Runs with r2SCAN in VASP were used to locate the biaxial strain in the (11-20) plane at which the density of states near the Fermi level of NbMoSiC (R3m) equals 0.78 states/eV per atom to within 0.01 states/eV per atom. Runs are restricted to the following settings: -3.6, -2.4, -1.2 and 0 %.

I started at 0 %, which gives 0.82 states/eV per atom.
The first result, taken at the outermost setting, exceeded the target. The search can only move one way from there, so −2.4 % followed, giving 0.74 states/eV per atom.
From the last two runs, a linear estimate lands at about −1.2 %. At −1.2 %, the closest setting available, the result is 0.78 states/eV per atom.
That result is within the tolerance of the target, which ends the search.